Finding the share of Se replaced by Te at which PbSe (rock salt) reaches a target volume per atom

The volume per atom of PbSe (rock salt) should come to 28.5 Å³, within 0.2 Å³. Calculations in UPET 0.3.1 with PET-OMAD-S show at which share of Se replaced by Te this happens. Runs are possible only at 0, 25, 50, 75 and 100 %.

The first run, at 75 %, gives 32.3 Å³. The value lies above the target, and a single point gives no direction. We therefore try 50 % and get 31.1 Å³. The last step went the right way but not far enough, so the next run goes on to 0 %. It gives 28.4 Å³. This lies within the tolerance, so the search ends after three runs. By interpolation between the runs, exactly 28.5 Å³ would lie near 1.9 %.